**Search for the share of Sn replaced by Pb at which ThCoSn (P-62m) reaches a target volume per atom**

It is to be determined at which share of Sn replaced by Pb the volume per atom of ThCoSn (P-62m) reaches 21.62 Å³, within 0.05 Å³. This is answered by calculations with PET-OMat-S in UPET 0.3.1. Calculations can be performed only at 0, 33.3, 66.7 and 100 %.

The search is started at 100 %, where 22.27 Å³ is found. The first run was made at the extreme setting of the range, and the value obtained there was too high. Only settings on one side remain, so 33.3 % is run next. It gives 21.62 Å³. This is within the tolerance around the target of 21.62 Å³, and the search is ended after two runs.